## Tuning the minimum direct gap of MgO (rock salt) by biaxial strain in the (001) plane

For MgO (rock salt), the minimum direct gap should reach 4.82 eV, give or take 0.01 eV. The setting varied is the biaxial strain in the (001) plane, and each run uses PBEsol in VASP. Runs are available only at the following settings: -1.5, -1, -0.5 and 0 %.

At 0 %, the starting point, the result is 4.65 eV.
Since the first value, taken at one end of the available settings, was too low, the remaining candidates all lie on a single side. Next comes -1 %, and it gives 4.76 eV.
A straight line through the last two runs reaches the target at about -1.55 %. The nearest available setting is -1.5 %, which gives 4.82 eV.
That is within the tolerance of the target, so the search ends after three runs in total.

Here is the full list of runs, kept in the order in which they were made.

```json
[
  {"strain (%)": 0, "minimum direct gap (eV)": 4.65},
  {"strain (%)": -1, "minimum direct gap (eV)": 4.76},
  {"strain (%)": -1.5, "minimum direct gap (eV)": 4.82}
]
```